# Identification of a crystal with a specified gap between filled and empty levels among zirconium-doped crystals

Calculations with r2SCAN+D3(BJ) in VASP were run one candidate at a time to find which of 8 zirconium-doped crystals gives a gap between filled and empty levels of 0.64 eV within 0.04 eV.

Values of distance to the site's neighbours for all candidates, taken from previous calculations, were as follows.

\begin{tabular}{lrrr}
\hline
candidate & crystal structure & defect & mean distance to neighbours (Å) \\
\hline
AgBiSCl2 & Cmcm & Zr-doped, cell of 30 atoms & 2.7117 \\
Hf3SeS5 & P3m1 & Zr-doped, cell of 36 atoms & 2.6117 \\
TiSn2S6 & P-3m1 & Zr-doped, cell of 36 atoms & 2.5638 \\
Hf2Se3S & P3m1 & Zr-doped, cell of 24 atoms & 2.6781 \\
HfSnS4 & P3m1 & Zr-doped, cell of 24 atoms & 2.5618 \\
HfIN & R-3m & Zr-doped, cell of 24 atoms & 2.1787 \\
TiSnSeS3 & P3m1 & Zr-doped, cell of 36 atoms & 2.6115 \\
SnS2 & R-3m & Zr-doped, cell of 36 atoms & 2.5825 \\
\hline
\end{tabular}

Among zirconium-doped crystals, earlier data showed distance to the site's neighbours and gap between filled and empty levels mostly moving in opposite directions: a larger distance to the site's neighbours usually meant a smaller gap between filled and empty levels. Candidates were picked accordingly.

A first calculation for Zr-doped TiSnSeS3 returned 0.20 eV.

Too low. The next candidate, Zr-doped HfSnS4, had a smaller distance to the site's neighbours (2.5618 Å) and gave 1.45 eV.

A linear estimate from the last two results placed the target near a distance to the site's neighbours of 2.5940 Å. The closest remaining candidate, Zr-doped SnS2 at 2.5825 Å, returned 1.03 eV.

The search was closed after three runs with no crystal found. The guiding rule and the results placed the required distance to the site's neighbours between 2.5825 Å and 2.6115 Å. No remaining candidate had a distance to the site's neighbours in that interval. The nearest value recorded was 1.03 eV, for Zr-doped SnS2.